The task is to find the pressure at which NaLi2Sb (Heusler) has a mean nearest-neighbour distance of 2.84 Å, to within 0.01 Å. Calculations with PET-MAD-S 1.6+D3(BJ), run in UPET, are used for this. Only the settings 0, 2.5, 5 and 7.5 GPa can be computed.

At 0 GPa, the starting point, the result is 2.90 Å. So far the value is too high. It is known that pressure usually brings the atoms closer together. The search therefore moves to 2.5 GPa, with the result 2.83 Å. This agrees with the target of 2.84 Å to within the tolerance, which ends the search after two runs.